We have 8 crystals of space group P3m1 that contain nitrogen. We want one with a Fermi velocity of 2.459 ×10⁵ m/s, give or take 0.100 ×10⁵ m/s. Each candidate is calculated separately with rev-vdW-DF2 in CP2K 2026.2.

Before we start, let us look at what is known. Earlier calculations provide the volume per atom of each candidate. The table lists them.

```
candidate  volume per atom (Å³)
ZrMoCN                   11.678
B2SbN                    12.368
HfVCN                    10.256
HfTaCN                   11.257
HfWCN                    10.853
NbBrN                    17.933
HfNbCN                   11.352
TaNF                     13.367
```

The volume per atom is a good guide here. For crystals of space group P3m1 that contain nitrogen, earlier results show that a larger volume per atom mostly means a lower Fermi velocity. We choose candidates with this in mind.

We start with HfNbCN. The calculation gives 4.874 ×10⁵ m/s.

The value lies above the target. The next candidate should have a larger volume per atom. NbBrN has 17.933 Å³, and it gives 2.032 ×10⁵ m/s.

This falls short of the target. Next we look for a smaller volume per atom. We take TaNF, whose volume per atom is 13.367 Å³. It yields 2.135 ×10⁵ m/s.

This result is too low. So we pick a crystal with a smaller volume per atom. We choose B2SbN, whose volume per atom is 12.368 Å³. It gives 4.023 ×10⁵ m/s.

After four runs, the search has not found the crystal it was looking for. The search rule and the results so far both point to a volume per atom between 12.368 Å³ and 13.367 Å³. We checked the remaining candidates against this range. None of them falls inside it. For comparison, the closest result was 2.135 ×10⁵ m/s, for TaNF.